Progress on finding a wanted shear modulus among crystals with the rock-salt structure

This report follows a search among 13 crystals with the rock-salt structure. The target is a shear modulus of 41 GPa within 6 GPa, and we calculate each candidate with revTPSS in VASP.

The candidates and their volumes per atom, known from earlier calculations, appear in the table.

| candidate | volume per atom (Å³) |
|---|---|
| PbS | 26.3 |
| YSb | 29.3 |
| ScSb | 24.9 |
| InN | 12.8 |
| PbSe | 29.0 |
| RbF | 23.0 |
| PbTe | 34.2 |
| ScN | 11.5 |
| ZrN | 12.0 |
| HfN | 11.5 |
| YAs | 24.3 |
| ScBi | 26.6 |
| InAs | 22.7 |

The choice follows a trend from earlier results for crystals with the rock-salt structure: where the volume per atom is larger, the shear modulus is mostly lower.

1. Our first calculation, for ScBi, yields a shear modulus of 33 GPa.
2. To bring the value up, we take ScSb, a crystal with a smaller volume per atom of 24.9 Å³. The result is 38 GPa.

With this result the crystal matches 41 GPa, and the search stops after two runs.